Among 11 crystals that contain titanium, a crystal with a shear modulus of 124.34 GPa is sought, with a tolerance of 3.00 GPa. Each candidate is calculated in turn, using LDA in VASP.

Earlier calculations provide the formation energy of the candidates. The following table summarises them.

```
candidate,structure,formation energy (eV/atom)
HfTi2Fe,P4/mmm,-0.22
TiNbRu2,Heusler,-0.46
TiO2,rutile,-3.45
TiAsCl,P3m1,-1.02
PbTiO3,cubic perovskite,-2.67
TiZn3,Cu3Au type,-0.22
ZrTiN2,P4/mmm,-2.10
BaSrTiSnO6,F-43m,-3.08
TiMoSi2,Pmmm,-0.42
Hf4TiSi2SnO16,P-4m2,-3.38
BaSrTi2O6,Fm-3m,-3.56
```

Within crystals that contain titanium, earlier results show a trend. Those whose formation energy is higher mostly have a shear modulus that is lower. This trend guides which candidate is taken next.

The first candidate, Hf4TiSi2SnO16, gives 72.57 GPa. Being below the target, this calls for a candidate with a lower formation energy. BaSrTi2O6, at -3.56 eV/atom, gives 125.17 GPa. The target was 124.34 GPa, and this result lies within the tolerance. This crystal is therefore the one that was sought.